For BaZrO3 (cubic perovskite), the volume per atom is to be brought to 14.54 Å³, within 0.02 Å³, by choice of strain along [001] under uniaxial stress. Each run is a calculation with PBEsol in the unnamed code. Runs can be carried out at -2, -1, 0, +1 and +2 % and at no other setting.

The search begins at -2 %, where the value is 14.44 Å³.

The current result is too low. It is known that stretching a crystal usually gives it more volume. The search therefore moves to -1 %, which yields 14.53 Å³.

The deviation from the target 14.54 Å³ is within the tolerance. The search ends here.